For Mn3Co4 (R-3m), which biaxial strain in the (0001) plane gives a mean nearest-neighbour distance of 2.412 Å, to within 0.003 Å? Calculations with PET-OMat-S, run in UPET 0.3.1, will tell us. Calculations can only be run at the following settings: -3, -2, -1 and 0 %.

Starting at 0 %, we obtain 2.426 Å. At this stage the value is too high. We know that stretching a crystal usually moves its atoms apart, so we move to −2 % and obtain 2.389 Å.

From a straight line through the two most recent points, the target lies near −0.8 %. At −1 %, the nearest available setting, the result is 2.413 Å. That is within the tolerance, so the search finishes after three runs.